Which of the crystals of space group R3 has the wanted band gap

We search 12 crystals of space group R3 for a band gap of 5.847 eV, within 0.100 eV, calculating one candidate at a time with PBE0@PBE in GPAW. The calculations use crystal structures that had already been relaxed with another method, PBE. Each candidate's mean atomic mass is known already. These values are listed below.

| candidate | mean atomic mass (u) |
|---|---|
| Al3InO6 | 29.2 |
| Li2ZrMoO6 | 29.7 |
| KTa2HO6 | 49.8 |
| Pt3PO4F3 | 67.0 |
| LiTa2HO6 | 46.6 |
| ZnCdGeSnO6 | 46.5 |
| NaTa2HO6 | 48.2 |
| KLiTa2O6 | 50.4 |
| Y3GaO6 | 43.2 |
| YAl2GaO6 | 30.9 |
| LiTaNbAgO6 | 48.5 |
| AlGaIn2S6 | 51.9 |

Since earlier results for crystals of space group R3 show that a higher mean atomic mass mostly comes with a smaller band gap, we choose the next candidate with this in mind.

The search starts with Pt3PO4F3, for which the result is 2.801 eV. That is too low, so the next candidate should have a lower mean atomic mass: Y3GaO6, with 43.2 u, which gives 6.488 eV. A linear estimate based on the last two results gives a mean atomic mass of about 47.3 u, and LiTa2HO6, with 46.6 u, is closest among the remaining candidates. Its result is 5.860 eV. We have therefore found the crystal in question and can stop here.